For Ta2SbAsO8 (P1), we search for the biaxial strain in the (001) plane that gives a volume per atom of 13.428 Å³, with a tolerance of 0.030 Å³. The calculations use r2SCAN in VASP. The settings we are able to run are -1.5, -0.75, 0, +0.75 and +1.5 %, and no others.

Our starting point is 0 %, with a result of 13.303 Å³. A value that is too low has to be corrected, and because stretching a crystal usually gives it more volume, the correction means going to +1.5 %. That run gives 13.562 Å³. The linear estimate from the last two runs is about +0.72 %. At +0.75 %, the nearest available setting, we get 13.432 Å³. This value is close enough to the target, and we stop after three runs.